The thickness of a hydrogen-capped film with (001) faces is sought at which Si (diamond) has a band gap of 2.52 eV (tolerance 0.04 eV). Runs are done with r2SCAN in GPAW 26.7.0. Calculations are restricted to the settings 4.1, 5.4, 6.8 and 8.2 Å.

Run 1 at 5.4 Å: 2.26 eV.

Too low. With one point the trend is unknown, so 4.1 Å is tried next, giving 2.53 eV.

This agrees with the target within tolerance, which ends the search.